## Finding the biaxial strain in the (001) plane that gives GaAs (zinc blende) a wanted mean nearest-neighbour distance

For GaAs (zinc blende), we look for the biaxial strain in the (001) plane that brings the mean nearest-neighbour distance to 2.470 Å, within 0.001 Å. Each setting is calculated with PBEsol, using SIESTA 5.4.2. Only the following settings can be run: -3, -2, -1 and 0 %.

Starting at −3 %, the value comes out as 2.443 Å.

The value so far is too low. Since stretching a crystal usually moves its atoms apart, the next setting should lie on the side that corrects this, so the next run uses −2 %. It gives 2.452 Å.

From the last two results, a straight line meets the target at roughly 0.0 %. The run at 0 %, the closest available, gives 2.470 Å.

This meets the target: at 0 % the value is 2.470 Å. The search took three runs.